In this part I wanted to find out which of 10 crystals that contain tellurium has a volume per atom of 29.920 Å³, within 0.100 Å³. I calculated the volume per atom for one candidate at a time with rVV10 in the unnamed code. The table below lists the mean atomic mass of each candidate, which was already known.

| candidate | mean atomic mass (u) |
|---|---|
| InBiTe3 (R3m) | 141.32 |
| SiTeS (Ima2) | 62.58 |
| Sn2TeSeS2 (P3m1) | 84.69 |
| YGa3GeTe7 (P3m1) | 105.33 |
| ScSbTe2Se (R3m) | 100.18 |
| Sc2GaInGe4Te10 (P3m1) | 102.28 |
| As3PTe6 (Pm) | 102.13 |
| CdSb4Te7 (P-3m1) | 124.39 |
| GeSnTe (P2_1/m) | 106.31 |
| In2TeSe (P1) | 109.05 |

Since earlier results for crystals that contain tellurium show that a higher mean atomic mass mostly means a larger volume per atom, I used the mean atomic mass to decide where to look next.

The search started with Sn2TeSeS2, whose volume per atom turned out to be 27.175 Å³.

The value was too low. I therefore picked In2TeSe, with a higher mean atomic mass of 109.05 u, and got 30.973 Å³.

A linear estimate from the last two results pointed to a mean atomic mass of about 102.30 u. I picked Sc2GaInGe4Te10, with 102.28 u, as the closest remaining crystal and obtained 29.847 Å³.

This crystal matches the target of 29.920 Å³ within the tolerance, which ended my search.